Find, with rVV10 in the unnamed plane-wave code, the strain along [1-100] under uniaxial stress that gives MoTe2 (P6_3/mmc) a volume per atom of 26.75 Å³ within 0.03 Å³. The available settings are 0, +1.2, +2.4 and +3.6 %, and no others.

The first run, at 0 %, gives 26.59 Å³.

The value is too low. Since stretching a crystal usually gives it more volume, the next setting is +2.4 %, which gives 26.93 Å³.

The last two runs, joined by a straight line, point to about +1.1 %. At +1.2 %, the closest available, the result is 26.76 Å³.

The result is close enough to 26.75 Å³, so the search is complete after three runs.

In order, the runs were as follows.

| strain (%) | volume per atom (Å³) |
|---|---|
| 0 | 26.59 |
| 2.4 | 26.93 |
| 1.2 | 26.76 |